We sought the biaxial strain in the (001) plane at which the strain normal to the plane of Ge2SiN4 (I-42d) reaches -1.1 % within 0.2 %, using PBE calculations in VASP 6.6.1. Calculations are available only at the following settings: -2, -1, +1 and +2 %.

We began at +2 %, which yields -2.1 %.

It is known that a crystal that is stretched in a plane usually gets thinner across it. As the value so far was too low, the search moved to +1 %, where the result was -1.1 %. This lies within the tolerance of the target value, and the search therefore stops here.